Calculations with PET-OMat-S in UPET, made one candidate at a time, are used to find which of 11 crystals of space group Cmmm reaches a transverse speed of sound of 3.52 km/s, within 0.07 km/s. The mean atomic mass of each candidate is already known, and is listed below.

```
candidate	mean atomic mass (u)
La3Al2FeO9	45
Hf2TiVN4	64
YSc2AlN4	33
CrNi5	58
CrW	118
TaW5	183
MoSiGe	66
GdCo2Ni3	75
TaNbO4	56
CdCo6Hg2Si3	79
ZrTiNi8As4	65
```

Looking at earlier results for crystals of space group Cmmm, a higher mean atomic mass generally comes with a lower transverse speed of sound. This trend, limited to crystals of space group Cmmm, shapes the search.

1. The first candidate is CrNi5, with a transverse speed of sound of 3.32 km/s.
2. Too low, so we turn to a lower mean atomic mass, choosing La3Al2FeO9 (45 u), which gives 4.15 km/s.
3. A straight line through the last two points suggests a mean atomic mass near 55 u. Of those left, TaNbO4 (56 u) comes closest, and yields 3.52 km/s.

This is the crystal being sought, so the search ends here.